**Finding the strain along [11-20] under uniaxial stress that gives Ga3AlN4 (P3m1) a target volume per atom**

We want the strain along [11-20] under uniaxial stress at which Ga3AlN4 (P3m1) has a volume per atom of 11.164 Å³, give or take 0.007 Å³. The runs below use AM05 in SIESTA. The settings available are -2.25, -1.5, -0.75 and 0 %. No other values can be run.

At -0.75 % the result is 11.209 Å³. At this point the result is too high. The physics helps here: stretching a crystal usually gives it more volume. So -2.25 % is the sensible next step, and it returns 11.119 Å³.

From the last two results, a straight line hits the target at roughly -1.50 %. The nearest setting, -1.5 %, gives 11.165 Å³. That meets the target within the tolerance, and the search ends here.